**Finding the pressure at which BaZr2PbO6 (P4/mmm) reaches a target volume per atom**

We wanted to find the pressure at which the volume per atom of BaZr2PbO6 (P4/mmm) came to 14.305 Å³, within 0.040 Å³, and answered this with SevenNet-0+D3(BJ) calculations in SevenNet 0.13.0. The available settings were 0, 3, 6 and 9 GPa, and no calculations were made between or beyond them.

The first run, at 3 GPa, gave 14.643 Å³. The result so far was too high. Since pressure lowers the volume per atom, the next run used 6 GPa, which gave 14.400 Å³. The direction was right, though the step was too small. A run at 9 GPa, further along, gave 14.175 Å³. No setting met the target. The results for 6 GPa and 9 GPa, two neighbouring settings, bracketed 14.305 Å³, but both lay outside the tolerance. The nearest was 6 GPa at 14.400 Å³, and linear interpolation between them put the target at roughly 7.3 GPa.